## Tuning the volume per atom of GaN (zinc blende) by pressure

Calculations with LAK in VASP 6.6.1 were used to determine at which pressure the volume per atom of GaN (zinc blende) came to 11.649 Å³, within 0.020 Å³. Runs could be performed only at 0, 1.5, 3 and 4.5 GPa.

The first value obtained, at 0 GPa, was 11.782 Å³. Because pressure lowers the volume per atom, and the value obtained so far was too high, the appropriate next setting was 3 GPa. It gave 11.605 Å³. Because the target was enclosed by the results at 0 GPa and 3 GPa, the next run was made in between, at 1.5 GPa, giving 11.691 Å³. The target of 11.649 Å³ lay between the results for 1.5 GPa and 3 GPa, which were neighbouring settings, but neither result was within the tolerance. The closer of the two was 1.5 GPa, with 11.691 Å³. A straight line between the two results reached the target at about 2.2 GPa.